Exercise: at which share of Nb replaced by Hf does the lattice parameter c of Nb2C (CdI2 type) reach 5.3016 Å, within 0.0200 Å? We answer this with r2SCAN calculations in the unnamed code. Consider only 0, 33.3, 50, 83.3 and 100 %, since runs at any other setting are not possible here.

A first calculation at 0 % gives 4.9804 Å. The first value is too low, and it was obtained at an end of the range. Only one direction is left. Setting 50 % gives 5.1277 Å. The value moved toward the target but did not reach it, so we continue to 83.3 %. The result is 5.2404 Å. Right direction, too small a step. At 100 % the calculation gives 5.3024 Å. The value is accepted. In total, four runs were made. The exact value 5.3016 Å corresponds, by interpolation between runs, to about 99.8 %.

The complete sequence of runs is summarized below.

| share replaced (%) | c (Å) |
|---|---|
| 0 | 4.9804 |
| 50 | 5.1277 |
| 83.3 | 5.2404 |
| 100 | 5.3024 |